The band gap of crystals of space group P4/nmm that contain fluorine: locating a target value

Which crystal has a band gap of 5.5 eV, within 0.2 eV? There are 9 crystals of space group P4/nmm that contain fluorine to choose from. We calculate the band gap for one at a time, with LDA (VWN) in FLEUR MaX-R8.1. Structure relaxation was done earlier, with PBEsol. Each candidate comes with a known mean atomic mass, shown in the table.

```
candidate  mean atomic mass (u)
PbBrF                       102
BaAgSF                       74
BaCuSF                       63
BaIF                         94
CaClF                        32
SrClF                        47
LaOF                         58
SrIF                         78
SrBrF                        62
```

Earlier results for crystals of space group P4/nmm that contain fluorine show that those with a higher mean atomic mass mostly have a smaller band gap. We use this to choose the next candidate.

For SrBrF, the first candidate, we get 4.9 eV. The value falls short of the target. Next is LaOF, with a lower mean atomic mass, namely 58 u. The calculation gives 4.5 eV. For LaOF the value moved the wrong way. The rule of thumb fails here. The mean atomic mass alone does not decide the result. We continue. We are too low. A crystal with a lower mean atomic mass should help. SrClF has 47 u and gives 5.6 eV. This crystal meets the target of 5.5 eV. We stop after three runs.